Adjusting the biaxial strain in the (0001) plane to set the minimum direct gap of HfSiC2 (P6_3mc)

In this section, the biaxial strain in the (0001) plane was sought at which the minimum direct gap of HfSiC2 (P6_3mc) reached 1.863 eV to within 0.005 eV. The runs were made with HSE06@PBE in GPAW. All structures used here had first been relaxed with PBE. Only the settings -0.8, 0, +0.8 and +1.6 % were open to calculation.

Starting at +1.6 %, the calculation gave 1.965 eV.

The first run used the extreme setting at one end of the available range, and its value was already too high. Only settings on one side of it could therefore bring the value down, and the next run used 0 %, which gave 1.901 eV.

A straight line through the last two runs reached the target at about -0.95 %. The nearest available setting was -0.8 %, which gave 1.866 eV.

This lay within the tolerance of the target, and the search ended there after three runs.